For ScAlGa2O6 (Cm), the volume per atom is to reach 10.29 Å³, within 0.06 Å³. The pressure needed for this is found with PBE calculations in VASP. The available runs are limited to 0, 2.5, 5 and 10 GPa.

The search starts at 5 GPa. This gives 10.40 Å³.

So far the value is too high. It is known that pressure lowers the volume per atom. The search therefore moves to 10 GPa, which gives 10.09 Å³. No setting meets the target of 10.29 Å³. It lies between the results for 5 GPa and 10 GPa, which are neighbours. Both miss the tolerance. The nearest result is 10.40 Å³, from 5 GPa. Linear interpolation puts the target at about 6.8 GPa.